At what shear strain between [001] and [110] does the mean nearest-neighbour distance of GaP (zinc blende) reach 2.3339 Å, to within 0.0010 Å? We answer this with calculations using PBEsol in Quantum ESPRESSO. Only the settings 0, +1.5, +3 and +4.5 % are open to calculation, and no values in between can be tried.

At 0 %, the starting point, the result is 2.3537 Å. Starting at an end of the range gave a value that was too high. That leaves a single direction to search in, and the next choice is +3 %. It yields 2.3399 Å. A straight line through the last two runs reaches the target at about +4.3 %. The nearest setting available is +4.5 %, which gives 2.3334 Å. That is close enough to the target of 2.3339 Å, so we stop.